# Crystals that contain aluminium screened for effective electron mass

The task is to identify which of 13 crystals that contain aluminium has an effective electron mass within 0.02 mₑ of 0.20 mₑ, calculating the effective electron mass with r2SCAN in VASP 6.6.1 for one candidate at a time.

Values of band gap from earlier calculations are available for all candidates and are shown in the following table.

```
candidate      structure  band gap (eV)
AlIn3O6               R3           2.41
Al2ClF5           I4/mmm           5.61
ScAl3In2N6          P3m1           1.11
MgHfAl2O6            R32           4.51
AlGa6As5P2           R3m           1.25
AlGa3O6              R-3           4.15
YSc2AlO6              R3           5.08
Al2GaSbP2           Imm2           1.08
Lu2YAlO6             R-3           4.58
Sc3Al3Ga5BN12       P31m           2.69
Al3GaIn2N6          P31m           1.97
AlIn2N3             P3m1           0.72
LaAl2SbO6          I-42m           2.08
```

The search draws on a trend seen earlier for crystals that contain aluminium: a larger band gap mostly comes with a larger effective electron mass.

First, AlIn2N3 is calculated. Its effective electron mass is 0.12 mₑ. Below target, so the search moves to Al2GaSbP2, with a larger band gap (1.08 eV), and obtains 0.20 mₑ. With this result the crystal in question is found, after two runs.